This brief records a search among 9 crystals of three elements for a volume per atom of 13.1 Å³ (tolerance 0.3 Å³). Each candidate is calculated in turn with VASP at the r2SCAN+D3(BJ) level. For all candidates, the mean atomic mass is available in advance, as follows.

```
candidate,structure,mean atomic mass (u)
ZrTiS4,P-3m1,45
Si5Ge4C3,P3m1,39
H3CBr,P2_1/c,19
MgCdS2,R-3m,50
GaB7P8,Pmm2,25
W4Se7S,Cm,110
PHF2,P2_12_12_1,17
Cd2TeS,P-4m2,96
Pt3TeSe5,P3m1,123
```

Previous calculations on crystals of three elements show that a larger volume per atom is mostly found together with a higher mean atomic mass. The next candidate is chosen with this in mind.

ZrTiS4 is calculated first. Its volume per atom is 20.9 Å³. The result is too high, so a crystal with a lower mean atomic mass is taken next: PHF2, with a mean atomic mass of 17 u. It gives 12.2 Å³. On a linear estimate from the last two results, a mean atomic mass of roughly 20 u is required. The nearest remaining candidate is H3CBr, at 19 u, which yields 13.3 Å³. With this result inside the tolerance, the crystal is identified and the search stops.